We looked for the pressure that brings the volume per atom of Cd3BiP (Cmme) to 24.8 Å³ (tolerance 0.1 Å³), calculating with PBEsol in VASP. Only 0, 0.5, 1 and 2 GPa can be used as settings for the runs.

A first calculation at 0 GPa yields 25.8 Å³. At this stage the value is too high. Given that pressure lowers the volume per atom, the next setting is 1 GPa, at 25.3 Å³. Drawing a straight line through the last two results suggests about 2.00 GPa. The nearest setting we can use is 2 GPa, giving 24.8 Å³. That falls within the tolerance, which ends the search after three runs.